### Determination of the strain along [110] under uniaxial stress at which Zr3HfO8 (P-4m2) attains a specified band gap

This record addresses the following question: at which strain along [110] under uniaxial stress does the band gap of Zr3HfO8 (P-4m2) reach 3.989 eV, within 0.010 eV? The answer is determined by calculations with PBE in CP2K 2026.2. Prior to these calculations, all structures had been relaxed using PBEsol. The search is restricted to the computed settings, namely -1, 0, +1 and +2 %.

The search begins at 0 %, where the result is 4.180 eV. The value is higher than required. A second run, at −1 %, is needed to see which way it changes, and it gives 4.207 eV.

The change went in the wrong direction. The search therefore turns to +1 %, which gives 4.088 eV. On a straight line through the last two results, the target lies at approximately +2.7 %. At +2 %, the closest available setting, the value is 3.987 eV. The search therefore ends, having required four runs in total.